Using GPAW 26.7.0 with PBE, several runs were made to find the biaxial strain in its plane at which HfO2 (single layer) has a minimum optical phonon frequency of 241.13 cm⁻¹, allowing a difference of 3.00 cm⁻¹. No settings other than -1.2, 0, +1.2 and +2.4 % can be used in the calculations.

A first run is made at 0 %, and it gives 284.63 cm⁻¹. The value is above the target. Since a single run does not show the direction, a second run at +2.4 % is needed, and it gives 241.84 cm⁻¹. This is within the tolerance of the target, so the search ends here.